Goal: find the thickness of a film with (100) faces at which the density of states near the Fermi level of Cu5Pt (C2/m) equals 0.429 states/eV per atom to within 0.004 states/eV per atom. Method: PBEsol calculations in Quantum ESPRESSO. For this question, the set of allowed settings is fixed: 5.2, 10.5, 15.7 and 20.9 Å.

Starting at 20.9 Å, the calculation gives 0.349 states/eV per atom. The result of the first run, made at the edge of the range of settings, was below the target. This leaves settings on one side only. Of these, 10.5 Å is run next, with the result 0.383 states/eV per atom. That was a step in the right direction, though not far enough. At 5.2 Å, further on, the result is 0.430 states/eV per atom. This is within the tolerance, so the search ends.